At which biaxial strain in the (001) plane does the volume per atom of PdPtTe4 (C2/m) reach 24.42 Å³, within 0.04 Å³? Runs with PBEsol in VASP answer this. The available settings are -1.6, -0.8, 0, +0.8 and +1.6 %. No other setting can be run.

The first run, at 0 %, gives 24.06 Å³. It is known that stretching a crystal usually gives it more volume. Because the current value is too low, the next run used +1.6 % and obtained 24.44 Å³. This is within the tolerance. The search is complete after two runs.